Calculations with SevenNet-0 in SevenNet were run on 9 crystals of space group Pm-3n, one at a time, to find one whose lattice parameter a reached 4.794 Å within 0.020 Å. The mean atomic mass of each candidate was already known:

| candidate | mean atomic mass (u) |
|---|---|
| Nb3Au | 118.9 |
| Nb3Ir | 117.7 |
| Nb3Rh | 95.4 |
| Mn3Si | 48.2 |
| V3Ir | 86.3 |
| ReW3 | 184.4 |
| Nb3Co | 84.4 |
| V3Ge | 56.4 |
| V3Rh | 63.9 |

Previous results for crystals of space group Pm-3n had shown that the lattice parameter a was mostly larger where the mean atomic mass was higher. This was used to pick candidates.

A first calculation on Nb3Ir gave a lattice parameter a of 5.186 Å.

Since the value was too high, the next candidate needed a lower mean atomic mass. V3Ge, at 56.4 u, was run and gave 4.767 Å.

The last two results, joined by a straight line, placed the target near a mean atomic mass of 60.4 u. The nearest candidate left, V3Rh at 63.9 u, was run next and gave 4.779 Å.

The run on V3Rh gave 4.779 Å, which met the target of 4.794 Å. Search complete after three runs.